This search goes through 12 point defects in crystals that contain selenium looking for a change in volume per atom of 1.402 %, within 0.200 %. We run rev-vdW-DF2 in Quantum ESPRESSO 7.5 on one candidate at a time. From previous calculations we know the distance to the site's neighbours for every candidate. Here they are:

```json
[
  {"candidate": "WMoTe3Se", "crystal structure": "P3m1", "defect": "Nb-doped, cell of 24 atoms", "mean distance to neighbours (Å)": 2.688},
  {"candidate": "GeSnSe2", "crystal structure": "Pmn2_1", "defect": "25% Bi", "mean distance to neighbours (Å)": 2.884},
  {"candidate": "Mo2Te3Se", "crystal structure": "P3m1", "defect": "8.33% As", "mean distance to neighbours (Å)": 2.527},
  {"candidate": "Bi3TeSe2", "crystal structure": "P3m1", "defect": "25% Cl", "mean distance to neighbours (Å)": 2.967},
  {"candidate": "WSeO", "crystal structure": "P-6m2", "defect": "12.5% Nb", "mean distance to neighbours (Å)": 2.162},
  {"candidate": "Se5S", "crystal structure": "P1", "defect": "4% Sb", "mean distance to neighbours (Å)": 2.677},
  {"candidate": "InSe", "crystal structure": "R3m", "defect": "Br-doped, cell of 28 atoms", "mean distance to neighbours (Å)": 2.860},
  {"candidate": "NbW3SeS7", "crystal structure": "P3m1", "defect": "14.3% Sb", "mean distance to neighbours (Å)": 2.911},
  {"candidate": "NbWSe2S2", "crystal structure": "P-6m2", "defect": "25% Cl", "mean distance to neighbours (Å)": 2.524},
  {"candidate": "WMoSe4", "crystal structure": "P-3m1", "defect": "Nb-doped, cell of 36 atoms", "mean distance to neighbours (Å)": 2.578},
  {"candidate": "BiSb3Te5Se", "crystal structure": "R3m", "defect": "Cd-doped, cell of 30 atoms", "mean distance to neighbours (Å)": 3.066},
  {"candidate": "TiPtTe2Se2", "crystal structure": "Pm", "defect": "P-doped, cell of 24 atoms", "mean distance to neighbours (Å)": 2.455}
]
```

In earlier results for point defects in crystals that contain selenium, those with a larger distance to the site's neighbours have tended to show a larger change in volume per atom, and we use that to choose the next candidate. First up is NbWSe2S2 with 25% Cl, with a change in volume per atom of -1.643 %. To bring the value up to the target, we chose a crystal with a larger distance to the site's neighbours, namely Bi3TeSe2 with 25% Cl at 2.967 Å. The result is 1.443 %. This crystal meets the target of 1.402 %, which completes the search.